Calculations with r2SCAN+D3(BJ) in VASP 6.6.1 were run for Ge3Bi2O9 (P6_3/m) to find the biaxial strain in the (11-20) plane giving an effective hole mass of 1.19 mₑ, within 0.01 mₑ. Calculations were possible only at -3.6, -2.4, -1.2 and 0 %, so the search was restricted to these settings.

A first run was made at 0 %. It gave 1.47 mₑ. The opening run sat at one end of the range of settings, and its result was too high. That left settings on one side only, and the run at -1.2 % that followed gave 1.36 mₑ.

A linear estimate from the last two runs put the target at about -3.1 %, so we ran at -3.6 %, the closest setting available. It gave 1.19 mₑ. This met the requirement, and no further runs were made.